**Among crystals that contain indium, one crystal with the wanted effective electron mass**

The aim is to find, among 14 crystals that contain indium, one with an effective electron mass of 0.740 mₑ within 0.020 mₑ. Candidates are calculated one at a time with LDA in VASP 6.6.1. The table below lists the minimum direct gap for each candidate, taken from earlier calculations.

```
candidate          minimum direct gap (eV)
InAsO4 (Cmcm)                         1.80
GaIn2AsP2 (P3m1)                      0.38
Ga3InO6 (R3)                          2.53
Sc2AlIn2N5 (R3m)                      1.46
Cs2In2Br3F3 (R3m)                     2.79
Al5InN6 (R3)                          3.11
ScIn3O6 (R3)                          2.39
Sc3InO6 (Cm)                          3.75
In4Se3S (P3m1)                        0.30
AlIn2AsP2 (Imm2)                      1.03
Al3In2As3P2 (R3m)                     0.88
GaIn3Se3S (P3m1)                      0.41
Lu2GaInO6 (P-3m1)                     1.58
In4AsP3 (Pmm2)                        0.31
```

Previous calculations on crystals that contain indium show a tendency for the effective electron mass to be larger when the minimum direct gap is larger, and this informs the selection.

The calculation for GaIn3Se3S, the first candidate, gives an effective electron mass of 0.079 mₑ. This is too low, so a crystal with a larger minimum direct gap is taken next: Sc3InO6, whose minimum direct gap is 3.75 eV. It gives 0.738 mₑ. With the target at 0.740 mₑ, this result is close enough, and the search concludes with this crystal.